The aim is to find the pressure at which ZrH2 (I4/mmm) has an elastic constant C11 of 333.1 GPa within 4.0 GPa, using PBEsol calculations in Quantum ESPRESSO. Runs are available only at 0, 5, 10 and 15 GPa.

The first run, at 0 GPa, gives 245.2 GPa.

The starting run, at the edge of the range, returned a value below the target. This leaves settings on a single side. The run with 10 GPa follows and yields 306.1 GPa.

A linear estimate from the last two runs puts the target near 14.4 GPa. The closest setting available is 15 GPa, and it yields 335.0 GPa.

This is within the tolerance, and the search ends.